There are 12 crystals that contain titanium to choose from. We want one with a maximum zone-centre phonon frequency without LO shift of 649.94 cm⁻¹, give or take 20.00 cm⁻¹. We calculate one candidate at a time with PBEsol in VASP.

Earlier calculations give the volume per atom for each candidate. They are listed in the table below.

```
candidate      structure  volume per atom (Å³)
BaSrTi2O6           I4mm                12.323
ZrTiCo2Sb2         P-4m2                17.354
ZrTiO4              R-3m                 9.987
Ti2PtSi2          P4/mbm                14.485
Ti3Co3Si2Ge        P-62m                12.834
ZrTiO4             I-4m2                12.774
TiAl2Ru          Heusler                14.301
HfTiO4              Pnc2                11.127
TiN          zinc blende                11.799
TiMoN2            P4/mmm                 9.596
Ti3Ga           P6_3/mmc                15.672
TiWGe2              Pmm2                15.389
```

Earlier results for crystals that contain titanium show a trend. Those with a larger volume per atom mostly have a lower maximum zone-centre phonon frequency without LO shift. I used this to choose the next candidate.

For ZrTiCo2Sb2, the first candidate, we get 266.58 cm⁻¹. Since the result is too low, we look for a smaller volume per atom. BaSrTi2O6 has 12.323 Å³. Its result is 791.94 cm⁻¹. We draw a straight line through the last two results. It meets the target at a volume per atom of about 13.683 Å³. The nearest remaining crystal is TiAl2Ru (14.301 Å³). Its result is 346.20 cm⁻¹. The last two results give a linear estimate of about 12.953 Å³ for the volume per atom. Among those left, Ti3Co3Si2Ge is nearest, at 12.834 Å³. It gives 438.87 cm⁻¹. The result is below the target. The next candidate should have a smaller volume per atom. We choose ZrTiO4 (I-4m2), at 12.774 Å³. It gives 659.99 cm⁻¹. That matches the target of 649.94 cm⁻¹ within the tolerance. The search ends with this crystal.